## Crystals of space group Pm: matching a target mean nearest-neighbour distance

Among 12 crystals of space group Pm, one with a mean nearest-neighbour distance of 2.473 Å is sought. The tolerance is 0.020 Å. Candidates are calculated one after the other with rev-vdW-DF2 in VASP 6.6.1. Each candidate's mean atomic mass is given in the following table.

```
candidate	mean atomic mass (u)
Sn4TeSe2S	99.1
Ge5Sn3Se5S3	75.6
GeSnTeSe	99.5
Ge2Bi3SbTe8	136.8
Sn4TeSe3S4	80.6
Ge3PbSe3S	86.8
Mg2CdSn5Se8	86.6
Ge4S3O	50.3
ReMo3TeSe2S5	76.7
Ge4Te3Se	94.0
BiSb3Se5S	100.1
CdSn5O6	66.8
```

Earlier results for crystals of space group Pm show a trend. Those with a higher mean atomic mass mostly have a larger mean nearest-neighbour distance. This guides the choice. The rule applies only to crystals of space group Pm.

1. The first candidate is GeSnTeSe. Its mean nearest-neighbour distance comes out at 2.735 Å.
2. This lies above the target. The search moves to a lower mean atomic mass. The candidate is ReMo3TeSe2S5 (76.7 u), and it gives 2.450 Å.
3. A straight line through the last two results puts the target at a mean atomic mass of about 78.5 u. Of the remaining candidates, Sn4TeSe3S4 comes nearest, at 80.6 u. It gives 2.665 Å.

In total, three runs were made. None produced the wanted crystal. Judging by the results and the guiding rule, the mean atomic mass sought lies between 76.7 u and 80.6 u. No remaining candidate has a mean atomic mass in that span. The closest value, 2.450 Å, belongs to ReMo3TeSe2S5.